# Picking one of the films that contain lithium by its electron affinity

Goal: find, among 9 films that contain lithium, one with an electron affinity of 3.394 eV (±0.100 eV). Each candidate is calculated in turn with LDA in Quantum ESPRESSO 7.5.

Previous calculations provide the band gap for each candidate, listed below.

| candidate | crystal structure | film | band gap (eV) |
|---|---|---|---|
| LiNbO3(11-20) | R3c | 5.1 Å | 3.558 |
| RbLiO(11-20) | P6_3/mmc | 6.8 Å | 1.160 |
| Li2HfO3(100) | C2/m | 18.7 Å | 4.144 |
| LiTaO3(11-20) | R3c | 5.1 Å | 3.879 |
| LiZrSiP(100) | P4/nmm | 3.5 Å | 0.375 |
| LiAgS(100) | Cmcm | 6.8 Å | 1.958 |
| LiF(001) | rock salt | 13.7 Å | 7.180 |
| LiGaO2(11-20) | R-3m | 4.3 Å | 2.052 |
| Li3Zn2SbO6(010) | C2/m | 13.4 Å | 2.529 |

Earlier results for films that contain lithium show that a larger band gap mostly goes with a smaller electron affinity, which guides the choice here.

First candidate LiTaO3(11-20), result 2.725 eV.

Too low. A smaller band gap should help, so the next candidate is Li3Zn2SbO6(010), with a band gap of 2.529 eV. It gives 3.396 eV.

This crystal fits, so the search stops.